# A search among crystals that contain gallium for a target shear modulus

This section searches 15 crystals that contain gallium for one whose shear modulus equals 118.9 GPa, allowing a deviation of 4.0 GPa. Each candidate is calculated separately in UPET with PET-MAD-S 1.6. The volume per atom of each candidate is known from earlier calculations and is listed in the following table.

```
candidate	volume per atom (Å³)
BaCaGa4P4 (P-3m1)	22.3
GaAuTeSe (P3m1)	27.6
ScAl4Ga3N8 (Pm)	11.3
LiGaF4 (P-43m)	12.3
ScGaSb2 (R-3m)	24.9
GaIn3Sb3P (Amm2)	31.0
Ga5As4P (I-4m2)	22.3
Al2Ga2SbAsP2 (Pm)	23.1
AlGa2N3 (I-4m2)	11.1
YAl3Ga2N6 (Cm)	11.9
Al2GaInSb4 (P-4m2)	30.7
NbGaBr6 (R-3)	31.5
Al2Ga2InSb5 (R3m)	30.4
LaGaRu (P4/nmm)	23.0
Zr10AlGaPb6 (P-31m)	22.3
```

Among crystals that contain gallium, a larger volume per atom has generally been found to accompany a lower shear modulus in earlier results. The selection of candidates is guided accordingly.

As the first candidate, BaCaGa4P4 is calculated, yielding a shear modulus of 50.4 GPa. To raise the result, a candidate with a smaller volume per atom is selected, namely AlGa2N3 (11.1 Å³). It yields 117.7 GPa. AlGa2N3 meets the target with 117.7 GPa, after two runs.